**Matching a required density within a set of crystals that contain indium**

Using CP2K 2026.2 at the PBE+D3(BJ) level, I search 9 crystals that contain indium for a density of 5.44 g/cm³, with a tolerance of 0.04 g/cm³, calculating one candidate at a time. I use the known mean atomic mass of the candidates, given below, to guide the search.

| candidate | mean atomic mass (u) |
|---|---|
| GaInTe2 (R3m) | 110 |
| GaInTe2 (P-6m2) | 110 |
| GaInAsP (R3m) | 73 |
| AlIn6Sb3As4 (Imm2) | 99 |
| InBi2SbS6 (Cm) | 85 |
| Ga2In5As6P (R3m) | 85 |
| GaIn3Te2Se2 (Cm) | 103 |
| AlInBiAs (Pmm2) | 106 |
| InB5PN5 (Cm) | 22 |

Earlier results for crystals that contain indium show that those with a higher mean atomic mass mostly have a higher density. I use this trend to guide the choice of the next candidate.

AlInBiAs is calculated first and gives 5.86 g/cm³.

The result exceeds the target. I therefore choose AlIn6Sb3As4, whose mean atomic mass is lower at 99 u, and obtain 5.35 g/cm³.

A linear estimate from the last two points gives a mean atomic mass of about 100 u. I therefore calculate GaIn3Te2Se2, with 103 u the closest remaining, and get 5.46 g/cm³.

This crystal matches the target of 5.44 g/cm³ within the tolerance, so it is the one I was looking for. The search took three runs.